### Which of the crystals that contain indium has the wanted formation energy?

Using SevenNet-l3i5 in SevenNet, I calculate the formation energy of one candidate at a time until one of 13 crystals that contain indium reaches −1.1250 eV/atom, within 0.0600 eV/atom.

As a guide, here is the known mean atomic mass of each candidate.

| candidate | structure | mean atomic mass (u) |
|---|---|---|
| InAs | wurtzite | 95 |
| LuInO3 | R-3c | 68 |
| AlInCu2O4 | P2/m | 42 |
| Ga3InO6 | R32 | 42 |
| InCuO2 | P6_3/mmc | 53 |
| Lu3In2N5 | C2/m | 82 |
| AlIn3As3P | Amm2 | 78 |
| AlIn3O6 | Cm | 47 |
| LiInSe2 | I4_1/amd | 70 |
| In4As3P | Amm2 | 89 |
| AlGaInP3 | C222_1 | 51 |
| Ga3In2Sb5 | C2 | 105 |
| Sc3In5N8 | P-4 | 51 |

For crystals that contain indium, earlier results suggest that the formation energy is mostly higher where the mean atomic mass is higher. I let this guide the search. First I calculate LiInSe2, which gives −0.7704 eV/atom. That is too high, so I turn to a crystal with a lower mean atomic mass: InCuO2, whose mean atomic mass is 53 u. It gives −1.1468 eV/atom. So this is the crystal the search was after, and I stop here.